Among 9 crystals that contain sulfur, we seek one with a band gap of 1.84 eV to within 0.07 eV, calculating the band gap with revPBE in ABINIT for one candidate at a time. Prior to these calculations, all structures were relaxed using PBE+D3(BJ). The candidates and their known values of the mean atomic mass are given in the following table.

```
candidate   structure  mean atomic mass (u)
HfS2           P6_3mc                  80.9
HfS2        CdI2 type                  80.9
HfS2             Pa-3                  80.9
WMoS4              Pm                  68.0
BiSCl            Pnma                  92.2
HfS2            I-42d                  80.9
Al2Ag2Se3S       P3m1                  67.3
TaMoS4          P-6m2                  67.5
Al2Tl2Se3S       P3m1                  91.5
```

Previous results for crystals that contain sulfur reveal a positive correlation: those with a higher mean atomic mass mostly exhibit a larger band gap. This informs the order of evaluation. For the first candidate, WMoS4, the calculated band gap is 0.85 eV. With the value too low, a higher mean atomic mass is sought, and HfS2 (P6_3mc) (80.9 u) is selected. It returns 1.00 eV. Since the result lies below the target, the next candidate should have a higher mean atomic mass. The choice is BiSCl (92.2 u), giving 1.86 eV. Agreement with 1.84 eV is achieved within the tolerance, identifying this crystal as the one sought.